**Screening crystals with the cubic Laves structure for a chosen shear modulus**

The aim was to find, among 13 crystals with the cubic Laves structure, one whose shear modulus is 121.1 GPa to within 3.0 GPa. I used PET-OMat-S in UPET and calculated one candidate at a time.

For each candidate, the mean nearest-neighbour distance is already known from earlier calculations. I collect these values in the following table.

```
candidate  mean nearest-neighbour distance (Å)
In2Pb                                    3.334
CaPt2                                    2.881
NbMo2                                    2.789
KPb2                                     3.585
ScFe2                                    2.601
ThFe2                                    2.756
TaNb2                                    2.873
Co2W                                     2.469
SrPd2                                    2.967
HfW2                                     2.848
YPt2                                     2.874
BaAl2                                    3.193
ThRu2                                    2.870
```

I relied on a trend seen in earlier results for crystals with the cubic Laves structure: where the mean nearest-neighbour distance is larger, the shear modulus mostly falls.

The first candidate is ThFe2, and its shear modulus comes out as 13.1 GPa. The result lies below the target, so the next candidate was Co2W, with a smaller mean nearest-neighbour distance of 2.469 Å. Its result is 119.7 GPa. This crystal meets the target of 121.1 GPa, and I ended the search here.